# Finding the pressure that gives Al (fcc) its target mean nearest-neighbour distance

At which pressure does the mean nearest-neighbour distance of Al (fcc) hit 2.698 Å, within 0.008 Å? We find out by running EAM calculations in LAMMPS 22 Jul 2025. The settings available for runs are 0, 5, 10, 15 and 20 GPa, and only those.

We start at 0 GPa and get 2.864 Å.

So far the result is too high. We know that pressure usually brings the atoms closer together, so that points to 5 GPa as the next setting. It gives 2.811 Å.

A linear estimate from the last two points puts the target near 15.7 GPa, so we run the closest setting, 15 GPa, and get 2.732 Å.

A straight line through the last two runs reaches the target at about 19.3 GPa. The nearest available setting is 20 GPa, which gives 2.701 Å.

That result is within the tolerance, which wraps up the search after four runs.